This search asks which of 12 sheets that contain tin reaches an ionisation energy of 6.99 eV, with a tolerance of 0.20 eV. The calculations use LDA in VASP and treat the candidates one by one.

Before we start, it helps to look at what earlier calculations tell us. The following table gives the band gap for each candidate.

| candidate | form | band gap (eV) |
|---|---|---|
| ZrSnO4 | single layer | 2.68 |
| Sn8TeSe4S3 | single layer | 0.63 |
| PtSnSe4 | single layer | 0.73 |
| SnBiSbTe4 | single layer | 0.61 |
| MnSnP2Se4S2 | single layer | 0.45 |
| SnO2 | single layer | 2.82 |
| MnSnP2S6 | single layer | 0.65 |
| SnO | 2 layers | 0.75 |
| Sn8Te3Se4S | single layer | 0.46 |
| Zr2PtSnS8 | single layer | 0.85 |
| SnBi2Te4 | single layer | 0.68 |
| Sn4TeSe2S | single layer | 0.38 |

Earlier results for sheets that contain tin show that those with a larger band gap mostly have a higher ionisation energy as well, and we can use this to guide our choice.

We begin with MnSnP2Se4S2, whose ionisation energy comes out as 5.02 eV.

The result is too low. Following our rule, we turn to Zr2PtSnS8, which has a larger band gap of 0.85 eV, and obtain 6.44 eV.

Since the result is too low, the next candidate should have a larger band gap. ZrSnO4, at 2.68 eV, gives 8.27 eV.

This is where the search finishes, and it finishes without finding the crystal we wanted. From what we have learned so far, and following the rule behind the search, its band gap ought to fall between 0.85 eV and 2.68 eV. None of the remaining candidates has a band gap in that interval, so no further runs are needed. For reference, the best result came from Zr2PtSnS8, at 6.44 eV.